At what thickness of a film with (010) faces does the mean nearest-neighbour distance of FeSb2 (Pnnm) come to 2.5628 Å, give or take 0.0008 Å? This search answers the question with PBE calculations run in VASP. Runs are available at 6.5, 9.8, 13 and 16.3 Å and at no other settings.

The search opens with a run at 6.5 Å, which gives 2.5524 Å.

With the starting setting at the edge of what is available and its result below the target, the search can only proceed in one direction. It moves to 13 Å, where the calculation returns 2.5660 Å.

The target lies between the results at 6.5 Å and 13 Å, so the next run is at 9.8 Å, between them. It gives 2.5631 Å.

This is within the tolerance, so the search is complete.